Reaching a target c-axis lattice thermal conductivity at 300 K in BAsO4 (I-4) by varying the pressure

To find the pressure at which BAsO4 (I-4) has a c-axis lattice thermal conductivity at 300 K of 33.46 W/(m K), within 0.10 W/(m K), a series of PBEsol calculations was run in VASP 6.6.1. Runs can be performed at 0, 2.5, 5 and 10 GPa, and at no settings in between.

We start at 0 GPa, where the calculation yields 31.74 W/(m K).

The opening run sat at one end of the available settings, and the value it produced was too low. The remaining candidates all lie on one side, so 5 GPa comes next. Its result is 33.42 W/(m K). With 33.42 W/(m K) at 5 GPa, the target of 33.46 W/(m K) is met. The search took two runs.